For B3Sb2P (P3m1), which biaxial strain in the (0001) plane gives a volume per atom of 16.39 Å³, within 0.03 Å³? We answer this with calculations in SevenNet 0.13.0, using SevenNet-0. Runs are possible at -1, 0, +1 and +2 % and at no other settings.

Starting at +1 %, we obtain 16.57 Å³. As things stand the result is too high. We know that stretching a crystal usually gives it more volume, and this points towards 0 %. That setting gives 16.38 Å³. Since this is close enough to 16.39 Å³, the search ends at this point.